# Locating a crystal of a given Fermi velocity among crystals that contain gallium

We ask which of 12 crystals that contain gallium has a Fermi velocity of 2.50 ×10⁵ m/s, within 0.40 ×10⁵ m/s, and calculate the Fermi velocity one candidate at a time with PBE in GPAW.

Earlier calculations give the mean nearest-neighbour distance of each candidate, as the table lists.

| candidate | structure | mean nearest-neighbour distance (Å) |
|---|---|---|
| BaGaCu2 | R-3m | 2.70 |
| GaSb | Immm | 2.88 |
| ZnCrGaFe | P4mm | 2.58 |
| GaSb | rock salt | 2.90 |
| Ga2AgAu | Heusler | 2.87 |
| GaCuSeS | P3m1 | 2.35 |
| GaGe | zinc blende | 2.52 |
| GaSi | I-4m2 | 2.62 |
| MnGa | P4/mmm | 2.65 |
| GaAuTe2 | R-3m | 2.92 |
| Ga2Pt | antifluorite | 2.60 |
| GaIr2Bi | P-6m2 | 2.64 |

Earlier work on crystals that contain gallium shows the Fermi velocity mostly rising together with the mean nearest-neighbour distance, so candidates with a larger mean nearest-neighbour distance are expected to have a higher Fermi velocity.

GaAuTe2 comes first and gives 8.26 ×10⁵ m/s.

Too high. The next candidate, GaSi, has a smaller mean nearest-neighbour distance (2.62 Å) and yields 11.30 ×10⁵ m/s.

The result for GaSi moves away from the target, against the rule of thumb, so the mean nearest-neighbour distance is not all that counts. The search goes on. Since the value lies above the target, we choose a smaller mean nearest-neighbour distance and calculate GaCuSeS (2.35 Å), which gives 2.39 ×10⁵ m/s.

That matches the target of 2.50 ×10⁵ m/s, and the search stops after three runs.